We look for a crystal among 13 crystals of space group P4/mmm with a Debye temperature of 275.11 K, to within 10.00 K. Each run covers one candidate, with PET-OMat-S in UPET 0.3.1. The mean nearest-neighbour distance of each candidate is known from earlier calculations:

| candidate | mean nearest-neighbour distance (Å) |
|---|---|
| NbMo3 | 2.769 |
| LaPd2As2 | 2.727 |
| SrLaPd4Ge4 | 2.717 |
| Zr2CuPt | 2.857 |
| La2TiGaO6 | 2.125 |
| WMoN2 | 2.177 |
| TiAlAg2 | 2.814 |
| Co4NiRuGe4 | 2.500 |
| MnCoNi6 | 2.480 |
| HfZnPd6 | 2.772 |
| ZrTi2NbN4 | 2.166 |
| CoCu | 2.459 |
| MgCdO2 | 2.286 |

The choice is guided by earlier results for crystals of space group P4/mmm: there, a larger mean nearest-neighbour distance mostly means a lower Debye temperature.

Run 1, NbMo3: 403.37 K.

Above target. The next candidate, Zr2CuPt, has a larger mean nearest-neighbour distance of 2.857 Å and gives 208.20 K.

A straight line through the last two results puts the target at a mean nearest-neighbour distance of about 2.827 Å. Of the remaining candidates, TiAlAg2 comes nearest (2.814 Å) and gives 268.91 K.

With the target, 275.11 K, met, this is the crystal sought. The search ends after three runs.